The goal is a mean nearest-neighbour distance of 3.107 Å for SnPb2Te2Se (Cm), within 0.001 Å. We look for the biaxial strain in the (100) plane that gives it. The runs use MACE-MPA-0 in MACE. There are runs at -2.25, -1.5, -0.75 and 0 %. Those are the only settings we can use.

The search begins at 0 %, which gives 3.109 Å.

Right now we are too high. From physics, stretching a crystal usually moves its atoms apart. So the next run should use -0.75 %. That run gives 3.103 Å.

Look at -0.75 % and 0 %, which sit next to each other. The target 3.107 Å falls between their results. But neither one is close enough. Of the two, 0 % comes closest, at 3.109 Å. Drawing a line between them, we would hit the target near -0.25 %.